Looking through crystals that contain oxygen to match a required mean nearest-neighbour distance

The question was which of 9 crystals that contain oxygen would reach a mean nearest-neighbour distance of 2.056 Å, to within 0.010 Å. To answer it, the mean nearest-neighbour distance was calculated for one candidate after another with SevenNet-0, using SevenNet. The following table lists the candidates with their mean atomic mass, which did not need to be calculated.

| candidate | mean atomic mass (u) |
|---|---|
| CaHfAl2O6 (Imm2) | 36.9 |
| BaSrZrNbO6 (P4mm) | 50.5 |
| CsTiSeO (Pmm2) | 68.9 |
| BaSrHfSnO6 (R-3m) | 61.8 |
| TiSiO4 (Cmcm) | 23.3 |
| LiTi2AlO6 (P4/mmm) | 22.6 |
| MgTiO3 (I4/mcm) | 24.0 |
| MgZn3O4 (Cc) | 35.6 |
| NaGdTi2O6 (I-42m) | 37.2 |

Among crystals that contain oxygen, a higher mean atomic mass had mostly come with a larger mean nearest-neighbour distance in earlier results, so this trend was followed when picking candidates.

1. The first candidate was TiSiO4, with a calculated mean nearest-neighbour distance of 1.678 Å.
2. The value was too low. The next candidate therefore had a higher mean atomic mass: BaSrZrNbO6, with 50.5 u, which gave 2.238 Å.
3. A straight line through the last two results put the target at a mean atomic mass of about 41.7 u. Of the remaining candidates, NaGdTi2O6 came closest, with 37.2 u, and it gave 2.058 Å.

This identified the crystal that had been sought, so no more candidates were checked.